The question was at which pressure the density of PbO2 (rutile) would reach 9.415 g/cm³, within 0.020 g/cm³. Calculations with PBEsol in VASP were used to answer it. No settings other than 0, 1.5, 3 and 6 GPa could be used for the runs.

The value obtained in the first run, at 0 GPa, was 9.310 g/cm³. So far the result had been too low. It is known that pressure raises the density. The search therefore moved to 1.5 GPa, and this gave 9.420 g/cm³. The result was therefore close enough to the target of 9.415 g/cm³, and no further runs were made. Exactly 9.415 g/cm³ would have required a setting of about 1.43 GPa, as interpolated between the runs.